## Screening of crystals that contain silver for a target minimum direct gap

Which of 9 crystals that contain silver has a minimum direct gap of 2.368 eV, within 0.090 eV? The minimum direct gap is calculated with HSE06@PBE in GPAW 26.7.0, one candidate at a time. All crystal structures had first been relaxed with PBEsol before the values were calculated. The following table gives the mean atomic mass, already known, for every candidate.

```
candidate,structure,mean atomic mass (u)
Cs3AgO,P6_3/mmc,105
K2AgBiI6,Fm-3m,116
TaNbAg2O6,R-3,59
Ag3SbS3,R3c,77
TaNbAg2O6,Fm-3m,59
AgAuI2,R3m,140
AgNbO3,R-3,50
NbAgSO2,Ima2,53
NaNb2AgO6,R3,41
```

For crystals that contain silver, a smaller minimum direct gap has mostly been found together with a higher mean atomic mass in earlier results, and candidates are chosen on this basis.

The search is begun with TaNbAg2O6 (R-3), for which 3.526 eV is obtained. Too high a value calls for a higher mean atomic mass, and Cs3AgO, with 105 u, is calculated next, yielding 2.593 eV. A straight line through the last two results puts the target at a mean atomic mass of about 116 u. Of the candidates left, K2AgBiI6 comes nearest, at 116 u. It gives 2.352 eV. The search is ended here, since this crystal is the one sought. It was found after three runs.